We seek the biaxial strain in the (001) plane at which SiGe2SnO8 (P-1) has a mean nearest-neighbour distance of 1.866 Å (tolerance 0.001 Å). The mean nearest-neighbour distance is calculated with SevenNet-0, using SevenNet 0.13.0. Only -0.5, 0, +0.5 and +1 % may be used as settings for the runs.

The first run, at 0 %, gives 1.862 Å.

The value so far is too low. Since stretching a crystal usually moves its atoms apart, the next setting to try is +0.5 %, which gives 1.866 Å. This falls within the tolerance, which ends the search.